For ScN (rock salt), the strain along [111] under uniaxial stress is changed until the volume per atom is 11.05 Å³, within 0.01 Å³. All runs are done with LDA in VASP. Only the values -2, -1, 0, +1 and +2 % can be sampled in the calculations.

At -2 %, the first run gives 10.78 Å³. The last value was too low. It is known that stretching a crystal usually gives it more volume. This points to 0 % as the next setting. The run gave 10.91 Å³. A straight line through the last two runs reaches the target at about +2.2 %. The nearest available setting is +2 %, which gives 11.05 Å³. The value is within the tolerance. No further runs are needed. The search took three runs.